This entry records a search for the biaxial strain in the (001) plane at which SnSb (rock salt) has a volume per atom of 28.593 Å³, to within 0.060 Å³. All runs use PBEsol in VASP. It should be recorded that runs were possible at 0, +0.8, +1.6 and +2.4 % and at no other settings.

The first run, at 0 %, gave 28.230 Å³.

Given that stretching a crystal usually gives it more volume, a value that is too low indicates on which side the next setting should lie. Accordingly, +0.8 % was chosen and gave 28.631 Å³.

The target is reached at +0.8 %, with 28.631 Å³, after two runs.